A search of films with (010) faces that contain silicon for a chosen maximum atomic spin moment

The question is which of 9 films with (010) faces that contain silicon has a maximum atomic spin moment of 2.11 μB, within 0.07 μB. The maximum atomic spin moment is calculated with PBEsol in VASP, one candidate at a time. Values of the density of states near the Fermi level from earlier calculations are available for all candidates and are shown below.

```
candidate       crystal structure                     film  DOS within 0.2 eV of the Fermi level (states/eV per atom)
MnCoSi(010)                  Pnma                    3.6 Å                                                       0.83
Fe2SiGe(010)               Pmn2_1                   11.0 Å                                                       0.72
VWSi3Ge(010)                 Amm2                    6.8 Å                                                       0.79
Co2Pd4Si3(010)               Amm2                   15.5 Å                                                       0.65
Co4SiGe(010)               P2_1/m                    7.4 Å                                                       1.05
CoNi2Si3(010)                   –  10 Å, Co at the surface                                                       0.41
Fe3NiSi2(010)                Amm2                    7.8 Å                                                       0.73
VW2Si6(010)                  Immm                    3.9 Å                                                       1.16
Co2Ni3Si5(010)                  –   8 Å, Co at the surface                                                       0.51
```

Earlier results for films with (010) faces that contain silicon point to a tendency for the maximum atomic spin moment to be larger when the density of states near the Fermi level is higher, and the search makes use of this. First to be calculated is CoNi2Si3(010), which comes out at 0.30 μB. The value is too low, which points to a higher density of states near the Fermi level. The next choice, MnCoSi(010) at 0.83 states/eV per atom, yields 3.20 μB. By a linear estimate from the last two results, the target corresponds to a density of states near the Fermi level near 0.67 states/eV per atom. The closest remaining candidate is Co2Pd4Si3(010) (0.65 states/eV per atom), which yields 0.75 μB. Following a straight line through the last two results, the target should lie at a density of states near the Fermi level of about 0.75 states/eV per atom. The nearest candidate still available is Fe3NiSi2(010), with 0.73 states/eV per atom, and it gives 2.13 μB. With this the result falls inside the tolerance, which identifies the crystal that was looked for.